TiWSn4 (Fdd2): the share of Sn replaced by Al needed for a wanted lattice parameter c

Question: what share of Sn replaced by Al gives TiWSn4 (Fdd2) a lattice parameter c of 18.451 Å, within 0.040 Å? The runs below use PBEsol as implemented in VASP. Runs are available at 0, 25, 50 and 75 % and at no other settings.

At 25 %, the result is 18.553 Å.
The value is above the target. To find the direction, I run a second point at 0 %, which gives 18.858 Å.
That moved away from the target. The next run is on the other side, at 50 %, and gives 18.463 Å.
This result lies within the tolerance of the target, and I stop after three runs.

Below are the runs described above, listed from first to last.

```
share replaced (%),c (Å)
25,18.553
0,18.858
50,18.463
```